Using MACE-MPA-0 in MACE 0.3.16, I searched for the share of As replaced by Sb at which Tl3AsS3 (R3m) has a lattice parameter a of 9.89 Å, to within 0.01 Å. The available runs cover 0, 33.3, 66.7 and 100 % and nothing in between.

I start at 66.7 % and get 9.67 Å. The value is too low. With a single run I cannot tell the direction, so I make a second run at 100 %, which gives 9.63 Å.

That moved away from the target. I switch to 33.3 %, on the other side, and get 9.82 Å. Drawing a straight line through the last two results puts the target at about 9 %. At 0 %, the nearest setting I can use, the result is 9.89 Å. This lies close enough to the target of 9.89 Å, and I stopped after four runs.